The question here is at which biaxial strain in the (001) plane the mean nearest-neighbour distance of EuCo2Si2 (I4/mmm) reaches 2.4419 Å, within 0.0020 Å, and we answer it with MACE-MPA-0 calculations in MACE 0.3.16. Only the settings -3, -2, -1 and 0 % are available for runs, so the search is limited to these.

The search begins at 0 %, where the value is 2.4478 Å. Our current value is too high. Physics points the way here: stretching a crystal usually moves its atoms apart. Following that, we moved to −1 % and obtained 2.4372 Å. No available setting gives a result within the tolerance. The target, 2.4419 Å, falls between what −1 % and 0 % produce, and these two are neighbours in the range. Of them, −1 % comes closest at 2.4372 Å. Interpolating linearly between the two results puts the target at roughly −0.6 %.